Searching over the pressure for a chosen volume per atom of CaF2 (fluorite)

Which pressure brings the volume per atom of CaF2 (fluorite) to 12.33 Å³, give or take 0.10 Å³? The calculations below, done with PBEsol in VASP, settle it. As for the grid, it covers 0, 5, 10 and 20 GPa and nothing in between, since no other settings could be run.

I began at 10 GPa and got 12.14 Å³. The value so far is too low. Since pressure lowers the volume per atom, the next setting to try is 5 GPa, which gave 12.66 Å³. Neither 5 GPa nor 10 GPa gets within tolerance, although 12.33 Å³ lies between their results and no setting sits between them. Best of the two is 10 GPa with 12.14 Å³. Linear interpolation suggests the target corresponds to about 8.2 GPa.